# Finding the strain along [001] under uniaxial stress that gives AlB2AsP2 (I-4m2) a chosen lattice thermal conductivity at 300 K

This section describes a search for the strain along [001] under uniaxial stress that brings the lattice thermal conductivity at 300 K of AlB2AsP2 (I-4m2) to 107.6 W/(m K), within a tolerance of 0.2 W/(m K). All runs used PBEsol in GPAW. Runs could be performed only at 0, +0.5, +1 and +1.5 %.

Starting at 0 %, we obtain 109.9 W/(m K). Because the first run was made at an extreme setting and its value came out too high, the search can move in one direction only. With +0.5 %, the result is 108.8 W/(m K). The linear estimate based on the last two runs is about +1.05 %. At +1 %, the nearest setting available, the result is 107.7 W/(m K). That result lies within the tolerance, so the search stops after three runs.